Calculations with PBE+D4 in VASP are used to find at which volume per atom the band gap of LiF (rock salt) equals 9.03 eV, within 0.02 eV. Calculations are available only at 8.105, 8.169, 8.271 and 8.436 Å³.

Starting at 8.105 Å³, the result is 9.17 eV. The search began at the end of the range of settings, where the result came out too high. This leaves settings on one side only. With 8.271 Å³ the calculation gives 8.98 eV. Since the target falls between the values at 8.105 Å³ and 8.271 Å³, a run is made at 8.169 Å³, which lies in between. It gives 9.09 eV. Neither 8.169 Å³ nor 8.271 Å³ gives a result within the tolerance, even though they are neighbours and the target of 9.03 eV lies between their results. The closer one is 8.271 Å³, at 8.98 eV. A straight-line estimate puts the target at about 8.225 Å³.